This entry searches 15 crystals that contain aluminium for one with a formation energy of -1.19 eV/atom, within 0.04 eV/atom. Candidates are calculated one by one with PBEsol in VASP. Volume per atom for each candidate, from earlier calculations:

```
candidate              volume per atom (Å³)
Al2BN3 (P3m1)                         8.995
Al2CuRh (P4/mmm)                     13.048
Al2GaInSbAs3 (P1)                    25.524
AlGa3As2N2 (Cmm2)                    16.216
Al2InAs2N (I-4m2)                    18.965
Al2GaIn2N5 (I-4m2)                   12.492
Al2CuRu (Amm2)                       13.081
ZnAl6In3 (P1)                        19.844
La2Al3Ga3Pd3Pt (P3m1)                18.078
ScAlIn2N4 (R-3m)                     11.183
Al3CoNiCu (P4mm)                     11.955
TiAl2Ru3 (P-3m1)                     13.499
Al2Cu5Rh (R-3m)                      12.298
AlCuW (Imma)                         13.246
AlFe2Sb3O9 (Cmmm)                    10.681
```

The choice follows a trend seen in earlier results for crystals that contain aluminium. There, a larger volume per atom mostly means a higher formation energy.

First candidate: ZnAl6In3, with 0.11 eV/atom. The result is above the target. Al2BN3 has a smaller volume per atom (8.995 Å³) and is tried next. It gives -1.16 eV/atom. This is the one that was looked for, with the target of -1.19 eV/atom met.